Target: a Debye temperature of 443.37 K within 8.00 K. Candidates: 10 crystals that contain copper. Calculations: PBEsol, VASP 6.6.1, one at a time. Known in advance, the mean atomic mass of every candidate:

| candidate | mean atomic mass (u) |
|---|---|
| Zr3Al3Cu2Pt (P-62m) | 75.2 |
| TiCu2Mo (Pmmm) | 67.7 |
| CoCu (P4/nmm) | 61.2 |
| ScGaCu2O4 (C2/m) | 38.2 |
| CuPtMo2 (Pmm2) | 112.6 |
| LaCuSb2 (P4/nmm) | 111.5 |
| CdCu2Pb (Heusler) | 111.7 |
| GaCu6Sb (Pmm2) | 71.6 |
| Sc2InCuO4 (P-6m2) | 41.5 |
| Ta2Al3Cu (R-3m) | 84.4 |

Among crystals that contain copper, a higher mean atomic mass has mostly gone with a lower Debye temperature in earlier results. The choice of candidate follows this trend.

The first candidate is LaCuSb2. Its Debye temperature: 245.34 K. Too low, so a crystal with a lower mean atomic mass is next: GaCu6Sb, with mean atomic mass 71.6 u. It gives 323.23 K. Since the last result is too low, the next candidate has a lower mean atomic mass: Sc2InCuO4, at 41.5 u, giving 446.87 K. The result matches the target 443.37 K, so this is the crystal looked for. The search stops after three runs.